For Ta (bcc), the task is to tune the biaxial strain in the (001) plane until the strain normal to the plane is -0.8 %, within 0.2 %. Each setting is calculated with r2SCAN in the unnamed code. Only the settings -1.5, -0.75, +0.75 and +1.5 % are available for runs.

The first run, at +1.5 %, gives -1.8 %. Our current value was too low. Physics helps here: a crystal that is stretched in a plane usually gets thinner across it. That fixes the side of the next setting, +0.75 %, and the run there gave -0.9 %. That result falls inside the tolerance, and the search ends after two runs.